Which of the films with (100) faces has the required ionisation energy

The problem is to find which of 10 films with (100) faces has an ionisation energy of 4.3 eV, within 0.1 eV. The ionisation energy is calculated with PBE in Quantum ESPRESSO, for one candidate at a time. We begin from the values of band gap found in earlier calculations, which are given for each candidate in the table.

<table>
<tr><th>candidate</th><th>crystal structure</th><th>film</th><th>band gap (eV)</th></tr>
<tr><td>GaInAsP(100)</td><td>Pmn2_1</td><td>4.1 Å</td><td>1.7</td></tr>
<tr><td>Al3AsP2(100)</td><td>Pmn2_1</td><td>3.9 Å</td><td>2.2</td></tr>
<tr><td>Nb2O5(100)</td><td>C2/m</td><td>12.9 Å</td><td>1.6</td></tr>
<tr><td>MgSiN2(100)</td><td>Pna2_1</td><td>8.0 Å</td><td>2.1</td></tr>
<tr><td>Cd2SnF6(100)</td><td>I4/mmm</td><td>5.9 Å</td><td>1.7</td></tr>
<tr><td>Na2Ag2TeO(100)</td><td>Cmm2</td><td>12.2 Å</td><td>1.2</td></tr>
<tr><td>Al4GaP5(100)</td><td>I-4m2</td><td>7.8 Å</td><td>1.4</td></tr>
<tr><td>Sr2ZrHfO6(100)</td><td>I4/m</td><td>8.7 Å</td><td>3.6</td></tr>
<tr><td>BaSeO4(100)</td><td>Pnma</td><td>4.6 Å</td><td>4.0</td></tr>
<tr><td>Zn4CdTe5(100)</td><td>I-4m2</td><td>8.9 Å</td><td>1.6</td></tr>
</table>

The choice is guided by a tendency seen in earlier results for films with (100) faces: a larger band gap mostly goes with a higher ionisation energy.

For Nb2O5(100), the first candidate, the ionisation energy is found to be 5.9 eV. Since the value is too high, the next candidate should have a smaller band gap. We choose Na2Ag2TeO(100) (1.2 eV), which gives 4.3 eV. This meets the requirement, and the search is complete after two runs.